Target: a maximum zone-centre phonon frequency without LO shift of 511.1 cm⁻¹, within 10.0 cm⁻¹. Candidates: 10 crystals with the cubic perovskite structure. Method: PBE in the unnamed code, one crystal per run. Previous calculations provide the bulk modulus for every candidate:

| candidate | bulk modulus (GPa) |
|---|---|
| CaNbO3 | 178 |
| YFeO3 | 181 |
| TiInO3 | 173 |
| PbZrO3 | 156 |
| SrTiO3 | 170 |
| YAlO3 | 200 |
| ScAlO3 | 201 |
| SrNbO3 | 174 |
| LaAlO3 | 192 |
| AlGaO3 | 164 |

In earlier results for crystals with the cubic perovskite structure, candidates with a higher bulk modulus mostly showed a higher maximum zone-centre phonon frequency without LO shift. That trend guides the selection here.

1. The first candidate is SrNbO3, and its maximum zone-centre phonon frequency without LO shift comes out at 579.0 cm⁻¹.
2. To bring the value down toward the target, we try a lower bulk modulus. AlGaO3, at 164 GPa, gives 798.9 cm⁻¹.
3. AlGaO3 did not follow the rule of thumb and moved the result away from the target. We continue, keeping in mind that bulk modulus is not the whole story. Since the value is too high, the next choice is PbZrO3, whose bulk modulus of 156 GPa is lower. It yields 515.5 cm⁻¹.

This crystal falls within the tolerance of the target, so the search ends with it.